## Locating a target density for Ga4SbAs3 (Cm) by scanning the strain along [001] under uniaxial stress

At which strain along [001] under uniaxial stress does Ga4SbAs3 (Cm) attain a density of 5.095 g/cm³, within 0.005 g/cm³? GFN1-xTB calculations in tblite address this. Runs are available at -1.5, 0, +1.5 and +3 % and at no intermediate values.

A first calculation at 0 % returns 5.134 g/cm³. At this stage the result is too high. It is known that stretching a crystal usually lowers its density. The search therefore moves to +3 %, which yields 5.062 g/cm³. From a straight line through the two latest results, the target lies near +1.6 %. We use +1.5 %, the closest setting, and obtain 5.098 g/cm³. Since this matches the target of 5.095 g/cm³ within the tolerance, no further runs are needed.